Finding a target bulk modulus within crystals of space group C2/m

I look among 10 crystals of space group C2/m for one with a bulk modulus of 154 GPa within 6 GPa, calculating each candidate in turn with PET-OMat-S in UPET 0.3.1. The volume per atom of each candidate is known from earlier calculations and is listed below.

| candidate | volume per atom (Å³) |
|---|---|
| TaMnO4 | 13.3 |
| CrCo2CuO4 | 10.5 |
| Y2Sc3InN6 | 12.8 |
| Sn3Se2S | 26.8 |
| Mg6TeSe5 | 21.9 |
| Mn2Al6Cu3Re | 13.6 |
| HfNb2WO8 | 12.6 |
| MnCuB8 | 7.8 |
| MnFe2Ni3 | 11.4 |
| Al5Co2Pt3 | 13.6 |

Among crystals of space group C2/m, those with a larger volume per atom have mostly shown a lower bulk modulus in earlier results. I relied on this when selecting candidates.

I start with Mg6TeSe5, whose bulk modulus comes out at 55 GPa.

Too low, so next comes MnFe2Ni3 with a smaller volume per atom of 11.4 Å³, giving 123 GPa.

That is too low, so I take a crystal with a smaller volume per atom next: MnCuB8, with 7.8 Å³. It gives 217 GPa.

A straight line through the last two results puts the target at a volume per atom of about 10.2 Å³. Of the remaining candidates, CrCo2CuO4 comes nearest (10.5 Å³), and it gives 156 GPa.

CrCo2CuO4 meets the target with 156 GPa, after four runs.